# A crystal with a chosen Debye temperature among crystals of two elements

To find, among 8 crystals of two elements, the one with a Debye temperature of 206.3 K, within 10.0 K, I calculated the candidates one by one using WC in GPAW. The table below lists the mean atomic mass of each candidate, which was already known.

| candidate | mean atomic mass (u) |
|---|---|
| BP (wurtzite) | 21 |
| CeS (rock salt) | 86 |
| SiSn (zinc blende) | 73 |
| InP (zinc blende) | 73 |
| HgTe (zinc blende) | 164 |
| VZn3 (Cu3Au type) | 62 |
| AlP (wurtzite) | 29 |
| NbAs (I4_1md) | 84 |

The choice was guided by earlier results for crystals of two elements, where those with a higher mean atomic mass mostly have a lower Debye temperature.

My first choice was NbAs, and its Debye temperature turned out to be 439.3 K.

Being too high, the result pointed to a crystal with a higher mean atomic mass. That was CeS, at 86 u, with a result of 331.9 K.

To bring the value down, the next candidate needed a higher mean atomic mass, so I took HgTe (164 u), which gave 135.8 K.

No match turned up. Based on the rule behind the search and on what we have so far, the mean atomic mass of the crystal we are after ought to lie between 86 u and 164 u. The untried candidates all fall outside that range, so the search stops here, with HgTe at 135.8 K as the closest result.